The question here: at what biaxial strain in the (010) plane does the mean nearest-neighbour distance of Si2GeO6 (C222) reach 1.651 Å, within 0.001 Å? We answer it with PBEsol calculations in GPAW. Keep in mind that the runs are limited to 0, +1, +2 and +3 %.

Starting at 0 %, we obtain 1.640 Å. So far the result is too low. We know that stretching a crystal usually moves its atoms apart. That points us to +2 %, and this run gives 1.648 Å.

The last two runs, joined by a straight line, point to roughly +2.8 %. We take +3 %, the nearest option, which gives 1.651 Å. That is within the tolerance, so the search ends here after three runs.